SrZrAl2O6 (R32): finding the pressure that gives a wanted lattice parameter a

The aim here is to find the pressure at which SrZrAl2O6 (R32) has a lattice parameter a of 5.183 Å, to within 0.010 Å. The runs were done with PBEsol in GPAW 26.7.0. Calculations are available only at the following settings: 0, 4, 8 and 16 GPa.

Starting from 0 GPa, the first result is 5.269 Å.

The value so far is too high. Since pressure usually shortens the lattice parameters, the next setting to try is 8 GPa, which gives 5.210 Å.

That moved toward the target without reaching it. Going further, to 16 GPa, gives 5.160 Å.

No setting reaches the target within the tolerance. The target of 5.183 Å lies between the results for 8 GPa and 16 GPa, which are neighbours, but neither is close enough. The nearer one is 16 GPa, with 5.160 Å. A straight line between the two results would hit the target at about 12.3 GPa.

All runs mentioned so far are collected in the following table, in the order they were carried out.

<table>
<tr><th>pressure (GPa)</th><th>a (Å)</th></tr>
<tr><td>0</td><td>5.269</td></tr>
<tr><td>8</td><td>5.210</td></tr>
<tr><td>16</td><td>5.160</td></tr>
</table>